**A search among crystals of space group Immm for a given density**

Which of 8 crystals of space group Immm has a density of 12.065 g/cm³, within 0.300 g/cm³? The density is calculated for one candidate at a time, with r2SCAN+rVV10 in the unnamed plane-wave code.

The mean atomic mass is known for all candidates. It is listed below.

| candidate | mean atomic mass (u) |
|---|---|
| Sc4InN5 | 36.47 |
| Sc4AlN5 | 27.68 |
| Mg2NiO3 | 25.88 |
| CoNi2Si6 | 38.31 |
| Sc4GaN5 | 31.96 |
| Y3Ga8 | 74.95 |
| HfTa6C7 | 96.30 |
| BaSrCu6O8 | 45.89 |

Earlier results for crystals of space group Immm show a trend. Those with a higher mean atomic mass mostly have a higher density. We use this to guide the choice. The search begins with Mg2NiO3. Its density is 4.717 g/cm³. The value falls short of the target. Y3Ga8, whose mean atomic mass is higher at 74.95 u, is calculated next. It gives 6.337 g/cm³. Too low. A crystal with a higher mean atomic mass is next. HfTa6C7 has 96.30 u and gives 14.267 g/cm³. The screening stops here with no hit. By the guiding rule and the data so far, the mean atomic mass of the wanted crystal should lie between 74.95 u and 96.30 u. Among the untried candidates, none has a mean atomic mass in this window. The closest value came from HfTa6C7: 14.267 g/cm³.